We look for a crystal with a formation energy of −2.77 eV/atom, allowing 0.10 eV/atom. There are 13 candidates, all crystals that contain hafnium. The calculations use PBEsol in GPAW, one candidate at a time. Earlier calculations give the volume per atom of each candidate. The table lists them.

```
candidate	volume per atom (Å³)
HfNb3Si4 (Pmmn)	15.931
Hf4Si4Te3S (I4mm)	19.955
Y2HfNb (Pmm2)	24.233
HfTiO4 (I-4m2)	12.701
HfSnS4 (Imma)	22.819
HfTiV2Si4 (Pmmm)	14.156
ZrHfS4 (P-4m2)	19.859
HfVO4 (Cmmm)	11.192
ZrHf3Si3Ge (Pm)	17.122
CaHfSnPbO6 (F-43m)	13.498
MgHfAl2O6 (R32)	9.441
HfSnO4 (Pnc2)	12.038
Ba3Hf2SnO9 (P-3m1)	14.312
```

We choose by volume per atom. For crystals that contain hafnium, a larger volume per atom has mostly gone with a higher formation energy.

HfSnS4 is calculated first. Its formation energy is −0.96 eV/atom.

The result is above the target. We pick a crystal with a smaller volume per atom. This is HfNb3Si4, at 15.931 Å³. It gives −0.44 eV/atom.

The rule of thumb did not hold for HfNb3Si4. Its result moved away from the target. The volume per atom is not all that counts. The search goes on. To bring the value down, I chose HfVO4, whose volume per atom is smaller at 11.192 Å³. Its result was −2.84 eV/atom.

So this is the crystal we wanted. It meets −2.77 eV/atom.